What biaxial strain in the (001) plane brings the density of Ge3Sn5 (P-43m) to 5.71 g/cm³, within 0.01 g/cm³? This was settled by calculations with GFN1-xTB, using tblite 0.8.0. Calculations are restricted to the settings -2.4, -1.2, 0, +1.2 and +2.4 %, and no others can be run.

The first run, at 0 %, gave 5.69 g/cm³.

The run so far gave a value that is too low, and stretching a crystal usually lowers its density. This points towards -1.2 %, which was run next and gave 5.74 g/cm³.

The search ended without a suitable setting. The results for -1.2 % and 0 %, which are neighbours among the available settings, enclose the target of 5.71 g/cm³, yet both lie outside the tolerance. 0 % comes closest, at 5.69 g/cm³, and linear interpolation between the two gives about -0.5 % for the target.